The search concerned SnSiO4 (Cmmm): at which biaxial strain in the (010) plane would its volume per atom be 9.96 Å³, within 0.04 Å³? It was carried out with revTPSS in VASP. Only the settings -1.2, 0, +1.2 and +2.4 % were open to calculation.

The value obtained in the first run, at 0 %, was 10.09 Å³. So far the result had been too high. It is known that stretching a crystal usually gives it more volume. The search therefore moved to -1.2 %, and this gave 9.88 Å³. Although the target of 9.96 Å³ lay between the results of the adjacent settings -1.2 % and 0 %, neither result fell within the tolerance. -1.2 % came closest, giving 9.88 Å³. Interpolating linearly between the two results, the target would have been reached at about -0.7 %.